The task is to find the strain along [100] under uniaxial stress at which BaZn2As2 (Pnma) has a density of 6.527 g/cm³, to within 0.009 g/cm³. The calculations use PET-OMAD-S+D3(BJ) in UPET. Calculations are available only at the following settings: -3, -1.5, 0, +1.5 and +3 %.

We begin at 0 %, where the calculation gives 6.444 g/cm³. Because stretching a crystal usually lowers its density, a result that is too low tells us which side to search on. The next run uses -1.5 % and gives 6.489 g/cm³.

The last two results, joined by a straight line, reach the target at about -2.8 %. Taking the nearest available setting, -3 %, gives 6.532 g/cm³. This is close enough to 6.527 g/cm³ to stop, after three runs in total.